Using biaxial strain in the (001) plane to adjust the density of Si3Ge2 (C2/m)

The question is this. At which biaxial strain in the (001) plane does the density of Si3Ge2 (C2/m) reach 3.71 g/cm³, within 0.01 g/cm³? We answer it with calculations using PBEsol in GPAW. The choice is restricted. Runs are possible at -2, -1, 0, +1 and +2 %, and not at values in between.

At -1 %, the starting point, the value comes out as 3.65 g/cm³.

Here the result is too low. Since stretching a crystal usually lowers its density, we can tell where to look rather than guess. The next run uses -2 %, and it yields 3.70 g/cm³.

This meets the target of 3.71 g/cm³ within the tolerance. The search took two runs.